## Locating the pressure at which Al3GaB2N6 (P3m1) attains a prescribed lattice parameter a

We ask what pressure brings the lattice parameter a of Al3GaB2N6 (P3m1) to 2.943 Å, allowing a deviation of 0.002 Å. The answer is sought through calculations with PBEsol in VASP. At our disposal are runs at the settings 0, 2.5, 5 and 10 GPa and at no others, and it is within this set that the answer has to be found.

The first run, at 0 GPa, gives 2.954 Å. It is known that pressure usually shortens the lattice parameters. With the current value too high, this fixes the side on which the search must continue, and the run with 5 GPa returned 2.931 Å. A linear estimate from the last two results places the target at about 2.4 GPa, so the next run is made at 2.5 GPa, the closest setting available, and gives 2.942 Å. This lies within the tolerance, and the search ends here.